Exercise: setting the basal-plane Drude plasma energy of NaAlSi (P4/nmm) by changing the biaxial strain in the (001) plane

We want to know at which biaxial strain in the (001) plane the basal-plane Drude plasma energy of NaAlSi (P4/nmm) comes to 2.66 eV, allowing 0.02 eV either way. PBEsol calculations in VASP will tell us. The settings you can choose from are -2, -1, 0, +1 and +2 %, and nothing in between can be run.

We start at +1 % and get 2.54 eV.

That is too low. One run does not show which way to go, so the second run is at +2 %. It gives 2.65 eV.

That is close enough to the target of 2.66 eV, and we stop after two runs.